**The biaxial strain in the (001) plane at which CdCu2SnS4 (I-42m) has the wanted strain normal to the plane**

I looked for the biaxial strain in the (001) plane at which the strain normal to the plane of CdCu2SnS4 (I-42m) hits -3.3 % (tolerance 0.3 %), using r2SCAN in VASP. Runs are only available at -2.4, -1.2, +1.2 and +2.4 %.

At -2.4 % the result is 3.2 %.

A crystal that is stretched in a plane usually gets thinner across it. With the current value too high, that points to +1.2 %, and the run there gives -1.6 %.

A straight line through the last two runs reaches the target at about +2.5 %. The nearest available setting is +2.4 %, which gives -3.3 %.

That meets the target of -3.3 % within the tolerance, so no further runs are needed.